Which of 10 films that contain aluminium has an ionisation energy of 5.973 eV, to within 0.030 eV? To answer this, the ionisation energy is calculated for individual candidates in turn, using r2SCAN in VASP. Earlier calculations provide the band gap for each candidate. These values are given in the following table.

| candidate | crystal structure | film | band gap (eV) |
|---|---|---|---|
| Al3As2P(100) | I-4m2 | 4.0 Å | 2.386 |
| AlIn2SbP2(010) | Imm2 | 4.3 Å | 1.247 |
| AlSb(11-20) | wurtzite | 10.9 Å | 1.441 |
| Al2InPN2(11-20) | P3m1 | 6.9 Å | 0.824 |
| AlGaInN3(100) | P2_1 | 9.8 Å | 1.706 |
| Al4GaSb5(100) | Imm2 | 4.3 Å | 1.653 |
| Al2GaInN4(010) | Cm | 8.1 Å | 1.884 |
| AlInP2(110) | I-42d | 6.0 Å | 1.027 |
| Al2BAsP2(100) | I-4m2 | 3.6 Å | 1.929 |
| Al4AsP3(010) | Cm | 3.9 Å | 2.575 |

Among films that contain aluminium, a larger band gap has in earlier results mostly gone with a higher ionisation energy. The choice of candidates is guided accordingly.

1. The initial candidate is AlGaInN3(100), which gives 5.540 eV.
2. Since the result falls short of the target, the next candidate should have a larger band gap. This is Al3As2P(100) (2.386 eV), which gives 5.983 eV.

This crystal matches the target of 5.973 eV within the tolerance. The search ends after two runs.